This search looked for a crystal among 9 crystals of space group Amm2 whose degree of spin polarisation near the Fermi level was 48.17 % to within 2.00 %. Each candidate was calculated separately with LAK in VASP. These calculations started from structures that had already been relaxed with PBEsol.

For each candidate, the mean atomic mass was known beforehand:

```
candidate    mean atomic mass (u)
VPb2SbO6                     68.3
Fe2CoNi2Pd3                  75.9
VWO5                         45.0
Fe4Co2NiPt                   74.4
CrW2CO2                      77.3
Co4NiPd3                     76.7
CrW2As2C                     96.9
GaFe4Os2Sn                   99.0
Fe3Pd2Re3                   117.4
```

For crystals of space group Amm2, earlier results indicated that degree of spin polarisation near the Fermi level mostly fell as mean atomic mass rose, with a higher mean atomic mass giving a lower degree of spin polarisation near the Fermi level. Candidates were chosen accordingly.

VWO5 was calculated first and gave 83.73 %.

The value was too high. The search moved to a higher mean atomic mass with Fe4Co2NiPt (74.4 u), which gave 62.25 %.

A straight line through the last two results gave about 93.7 u for the mean atomic mass at the target. The candidate left closest to this was CrW2As2C, at 96.9 u, and it gave 47.94 %.

With a result within the tolerance around the target of 48.17 %, this crystal was taken as the match after three runs.